Using MACE with MACE-MPA-0, we look for the biaxial strain in the (0001) plane at which the volume per atom of Li3N (P6/mmm) comes to 10.7 Å³, to within 0.1 Å³. Runs are possible only at -1, 0, +1 and +2 %.

Starting at 0 % yields 10.9 Å³. So far the result is too high. Because stretching a crystal usually gives it more volume, the search turns to −1 %. The run there gives 10.7 Å³. This falls within the tolerance, so the search for 10.7 Å³ ends with two runs.